The volume per atom of NiRu (R-3m) should come to 12.00 Å³, within 0.03 Å³. The question is which biaxial strain in the (0001) plane achieves this, and LDA calculations in Quantum ESPRESSO settle it. The calculations could be run only at -1.6, -0.8, 0, +0.8 and +1.6 %.

We start at 0 %. The result is 11.75 Å³.

The value stands too low at this point. Because stretching a crystal usually gives it more volume, the right move is clear. The search goes to +1.6 %. There it finds 12.01 Å³. This meets the target closely enough, and the search ends.